Among 11 crystals of space group Pm, we looked for a volume per atom of 15.002 Å³, within 0.500 Å³. The volume per atom was computed with PET-MAD-S 1.6 in UPET for one candidate at a time.

Below, the candidates are listed with their known mean atomic mass.

| candidate | mean atomic mass (u) |
|---|---|
| ZrCrO5 | 31.89 |
| Ba7CaPb16 | 179.86 |
| ZrSi4GeN8 | 27.73 |
| ZrTaSiGe | 93.22 |
| Si3Ge4Sn | 61.69 |
| Hf2Ti2Si3Ge | 76.20 |
| HfNb3Si4 | 71.19 |
| AlGaIn2As2P2 | 67.27 |
| Si5SnN8 | 26.51 |
| ZrHf4TiN4 | 90.91 |
| ZrHfPdSi | 101.05 |

The choice of candidates followed a trend from earlier results for crystals of space group Pm. In these, the mean atomic mass and the volume per atom mostly rise together. Si3Ge4Sn was calculated first. It gives 23.196 Å³. To lower the result, we chose Si5SnN8, whose mean atomic mass is lower (26.51 u). This gives 11.297 Å³. A straight line through the last two results puts the target at a mean atomic mass of about 37.46 u. Of the remaining candidates, ZrCrO5 comes nearest (31.89 u). It gives 12.206 Å³. The search ended without a match. From the results so far and the search rule, the wanted crystal should have a mean atomic mass between 31.89 u and 61.69 u. None of the untried candidates lies in this range. The closest result was that of ZrCrO5, with 12.206 Å³.